**A scan over the strain along [001] under uniaxial stress to reach a wanted band gap for GaInAsP (Pmm2)**

The question here is at which strain along [001] under uniaxial stress the band gap of GaInAsP (Pmm2) reaches 0.739 eV, within 0.009 eV. We answer it with r2SCAN calculations in VASP. Runs can be done at -3.6, -2.4, -1.2 and 0 %, but not at any setting in between or beyond.

The search begins at -1.2 %, with a result of 0.763 eV.

That is too high, and one run does not show which way to go, so a second run is made at -2.4 %. It gives 0.799 eV.

Drawing a straight line through the last two points puts the target near -0.4 %, so we run at 0 %, the closest setting available, and get 0.720 eV.

None of the available settings works. The target of 0.739 eV falls between the results for the neighbours -1.2 % and 0 %, and both miss by more than the tolerance. Of the two, 0 % comes closest with 0.720 eV. A straight line between the results suggests about -0.5 %.